**Finding the strain along [010] under uniaxial stress that gives Ni4SiGe (Pmmn) its target volume per atom**

The question for Ni4SiGe (Pmmn) is at which strain along [010] under uniaxial stress its volume per atom reaches 11.55 Å³, within 0.01 Å³. We are answering it with PBE calculations in VASP. For now, the set of settings we can run is limited to -1.6, -0.8, 0, +0.8 and +1.6 %.

The first run, at 0 %, gives 11.49 Å³. So far the result is too low. Since stretching a crystal usually gives it more volume, we moved to +1.6 % next, and that gave 11.60 Å³.

The linear estimate from the two most recent runs is about +0.87 %, so we went to the nearest available setting, +0.8 %. That gives 11.55 Å³. That result falls inside the tolerance, which completes the search.